Aim: among 13 crystals that contain tin, find one with a density of 5.0 g/cm³, within 0.2 g/cm³. Candidates are calculated one by one with PET-OMat-S in UPET 0.3.1.

Each candidate's mean atomic mass is already available:

```json
[
  {"candidate": "VMn2Sn (Heusler)", "mean atomic mass (u)": 69.9},
  {"candidate": "ScPt2Sn (Heusler)", "mean atomic mass (u)": 138.5},
  {"candidate": "V3Mn3SnPb (P3m1)", "mean atomic mass (u)": 80.4},
  {"candidate": "Zr10Sn7 (P-31m)", "mean atomic mass (u)": 102.5},
  {"candidate": "CdAu2SnSe4 (I-42m)", "mean atomic mass (u)": 117.6},
  {"candidate": "SnBi (CsCl type)", "mean atomic mass (u)": 163.8},
  {"candidate": "SiGe2Sn3 (Imm2)", "mean atomic mass (u)": 88.2},
  {"candidate": "Si4Ge3SnC2 (Cm)", "mean atomic mass (u)": 47.3},
  {"candidate": "Ge5SnPb4 (Imm2)", "mean atomic mass (u)": 131.1},
  {"candidate": "SiGeSn2C4 (P3m1)", "mean atomic mass (u)": 48.3},
  {"candidate": "V2GeSn (Pmmm)", "mean atomic mass (u)": 73.3},
  {"candidate": "Mg2SnO4 (Imma)", "mean atomic mass (u)": 33.0},
  {"candidate": "AgAuSn2 (P-3m1)", "mean atomic mass (u)": 135.6}
]
```

The choice of candidate relies on earlier results for crystals that contain tin, in which a higher mean atomic mass mostly came with a higher density. First candidate: SnBi, with a density of 9.2 g/cm³. Since the value is above the target, SiGe2Sn3 follows, with its lower mean atomic mass of 88.2 u. It gives 5.0 g/cm³. The target was 5.0 g/cm³, and this crystal meets it. Search stopped after two runs.